We search 13 crystals of space group P4/mmm for a maximum zone-centre phonon frequency without LO shift of 209.6 cm⁻¹. The tolerance is 20.0 cm⁻¹. Candidates are calculated one at a time with PET-OMat-S in UPET. The candidates and their known mean atomic mass:

```
candidate   mean atomic mass (u)
Ga2RhRu                     85.9
Al3Cu2Ag                    52.7
K2HfMoO6                    44.9
Zn2Fe3Ni5                   59.2
Na2PbPN                     59.6
Y2AlFeO6                    35.7
Zr2TiTaN4                   58.4
ScGaN2                      35.7
La2TiBiO6                   63.1
CaSn2PbSe6                  95.9
TiTaCo6                     72.8
MgCuPCl                     38.6
TiNb4Ru5                    92.5
```

The trend holds within crystals of space group P4/mmm. Earlier results link a higher mean atomic mass to a lower maximum zone-centre phonon frequency without LO shift in most cases. So the mean atomic mass guides the choice.

We start with Zr2TiTaN4. The result is 527.0 cm⁻¹. Too high. The next choice is TiNb4Ru5, whose mean atomic mass is higher, at 92.5 u. Its result is 274.5 cm⁻¹. We are above the target. We pick a crystal with a higher mean atomic mass. That is CaSn2PbSe6, with 95.9 u, and it gives 208.4 cm⁻¹. This is the crystal we wanted. No further candidates are needed.